Which of 10 crystals of space group Cm has a band gap of 0.47 eV, within 0.10 eV? To find out, the band gap was calculated for one candidate after another with PBE in the unnamed plane-wave code.

The mean atomic mass of each candidate is already known and is listed in the table below.

```
candidate,mean atomic mass (u)
Mg4ZnHgSe2S4,54.1
Ga3AlN4,36.5
In2SiGeO7,40.2
MnCrCd2Pt2,120.3
Na4SiGeS5O,30.7
Al3InO6,29.2
In8AsN7,68.2
TaNb2N3,68.1
La2SiGeO7,44.6
Zn4CdSnO6,49.1
```

Previous results indicate that, for crystals of space group Cm, those with a higher mean atomic mass tend to have a smaller band gap. I used this to select the candidates.

For the first candidate, Ga3AlN4, the band gap is 2.22 eV. As this is too high, a crystal with a higher mean atomic mass was needed, and In8AsN7, at 68.2 u, gives 0.00 eV. Based on a straight line through the last two results, the mean atomic mass needed is about 61.5 u. The closest remaining candidate is TaNb2N3 (68.1 u), giving 0.43 eV. As this falls within the tolerance, this crystal is the one sought, and no further crystals were examined.